We search 10 crystals that contain zinc for a Young's modulus of 62.3 GPa, within 5.0 GPa, using SevenNet-l3i5 calculations in SevenNet 0.13.0, one candidate after another.

From earlier calculations, the mean nearest-neighbour distance is already known for each candidate:

```
candidate   structure  mean nearest-neighbour distance (Å)
MgZn2SiO5      P4/nmm                                1.820
Zn3CdSe2S2       P3m1                                2.444
Na2MnZnO4       P-6m2                                2.014
MgZnO2           R-3m                                2.137
ZnCd5Se3S3       P3m1                                2.568
ZnAl4SnO8        C2/m                                1.907
Zn5TeSe3S        Imm2                                2.479
MgZnCdTe3        P3m1                                2.764
MgZn13          Fm-3c                                2.623
ZnSiO3            R32                                1.859
```

Among crystals that contain zinc, earlier results show that a larger mean nearest-neighbour distance mostly goes with a lower Young's modulus. We use this to choose the next candidate.

We start with ZnSiO3. Its Young's modulus comes out as 190.2 GPa. The result is too high, so the search moves to a larger mean nearest-neighbour distance. For ZnCd5Se3S3, with 2.568 Å, the value is 41.1 GPa. Taking a straight line through the last two points, the target falls at a mean nearest-neighbour distance of about 2.467 Å. Nearest among the rest is Zn5TeSe3S at 2.479 Å, giving 55.3 GPa. From a linear estimate based on the last two results, the target lies near a mean nearest-neighbour distance of 2.435 Å. We take Zn3CdSe2S2 (2.444 Å) and get 54.0 GPa. Contrary to the rule of thumb, the result for Zn3CdSe2S2 lies further from the target, which shows that mean nearest-neighbour distance is not all that matters. We carry on. With the value below the target, Na2MnZnO4 is chosen for its smaller mean nearest-neighbour distance of 2.014 Å. It yields 59.7 GPa. This crystal matches the target of 62.3 GPa within the tolerance, so it is the one we were looking for.